We look for a crystal among 10 crystals of space group C2/m whose volume per atom is 8.8 Å³, within 1.0 Å³. The volume per atom is calculated with PBE+D3(BJ), using the unnamed code, for one candidate after the other. Before the search begins, the mean atomic mass is known for every candidate. The table lists these values.

```
candidate    mean atomic mass (u)
I                          126.90
HgH4C4N2Cl2                 27.04
C                           12.01
Cs                         132.91
Pb                         207.20
Mg2C3                       16.93
Hg                         200.59
Sc                          44.96
CoGe                        65.78
SiO2                        20.03
```

In earlier results for crystals of space group C2/m, the mean atomic mass and the volume per atom mostly rise together, so a higher mean atomic mass points to a larger volume per atom. This guides the choice.

First, we calculate I. The result is 39.9 Å³. The value lies above the target. We therefore choose a crystal with a lower mean atomic mass, namely CoGe (65.78 u), which gives 12.9 Å³. The linear estimate from the last two results is a mean atomic mass of about 56.50 u. The closest remaining candidate is Sc, with 44.96 u, and it yields 23.4 Å³. With Sc, the value moved away from the target. The rule of thumb does not hold here, which means the mean atomic mass is not all that counts. We continue. Since the result is above the target, we look for a lower mean atomic mass. C, at 12.01 u, gives 8.9 Å³. That is close enough to 8.8 Å³, and the search among the crystals is complete.